**Finding the biaxial strain in the (0001) plane that gives ZnS (wurtzite) the wanted phonon-limited hole mobility at 300 K**

This entry searches for the biaxial strain in the (0001) plane at which the phonon-limited hole mobility at 300 K of ZnS (wurtzite) is 53.12 cm²/(V s), allowing 0.60 cm²/(V s). PBEsol calculations in Quantum ESPRESSO supply the values. For the mobility, the bands were fitted to HSE06 in VASP, and the electron–phonon couplings come from a GGA in Quantum ESPRESSO. The setup allows runs at -3, -2, -1 and 0 %, with no settings in between or beyond these.

Starting at 0 %, the calculation gives 40.97 cm²/(V s). The value from the first run, taken at an end of the range, was too low. The settings left to try all lie on the same side of it. Of these, −2 % is next, with a result of 49.25 cm²/(V s). A linear estimate from the last two points puts the target near −2.9 %. I run at −3 %, the closest setting, and get 52.84 cm²/(V s). The target is reached at −3 %, where the value is 52.84 cm²/(V s). In total, three runs were made.